Which pressure puts the mean nearest-neighbour distance of CdF2 (fluorite) where we want it

The question is at which pressure the mean nearest-neighbour distance of CdF2 (fluorite) reaches 2.274 Å, within 0.003 Å. I answered it with WC calculations in SIESTA 5.4.2. Only the following settings are available for the runs: 0, 3, 6, 9 and 12 GPa.

I started at 6 GPa, which gives 2.287 Å. The value so far is too high. Since pressure usually brings the atoms closer together, the next setting to try is 12 GPa, and that gives 2.259 Å. The linear estimate through the last two runs is about 8.8 GPa. Running the nearest setting, 9 GPa, gives 2.273 Å. That is within the tolerance, so the search stops here.